Finding the strain along [0001] under uniaxial stress that gives Ti2AlW2C3 (P3m1) a chosen density

This section searches for the strain along [0001] under uniaxial stress that brings the density of Ti2AlW2C3 (P3m1) to 9.373 g/cm³, to within 0.009 g/cm³, using PET-OMAD-S calculations in UPET. The choice is limited to -2, -1, 0, +1 and +2 %, since these are the only settings at which runs can be made.

The result of the first run, at +1 %, is 9.276 g/cm³.

Here the value is too low, and stretching a crystal usually lowers its density. This points to -1 % as the next setting, which yields 9.369 g/cm³.

The result lies within the tolerance, and the search stops here.